### Finding a crystal with a chosen density among crystals of space group P3m1 that contain ruthenium

Among 12 crystals of space group P3m1 that contain ruthenium, we search for one whose density is 14.5 g/cm³ within 0.3 g/cm³. The candidates are calculated one by one with r2SCAN, using the unnamed code.

Below are the candidates together with their known mean atomic mass.

| candidate | mean atomic mass (u) |
|---|---|
| TiRu2MoN4 | 50 |
| NiCuRu | 74 |
| ZrHfRuN3 | 69 |
| NiIrRu2 | 113 |
| CoNiRuGe6 | 73 |
| Ni2Ir3Ru | 133 |
| NbRuMo | 97 |
| RuMoN2 | 56 |
| Ti3Al2RuN2 | 41 |
| TiRuCN | 44 |
| NiCuRu2 | 81 |
| Al3NiIrRu | 72 |

To choose among the candidates, we relied on a trend seen in earlier results for crystals of space group P3m1 that contain ruthenium: a higher mean atomic mass mostly comes with a higher density.

The first candidate is ZrHfRuN3, and its density comes out as 10.4 g/cm³. To bring the value up, we take NiIrRu2, which has a higher mean atomic mass (113 u). This gives 14.4 g/cm³. That matches the target of 14.5 g/cm³, and the search stops after two runs.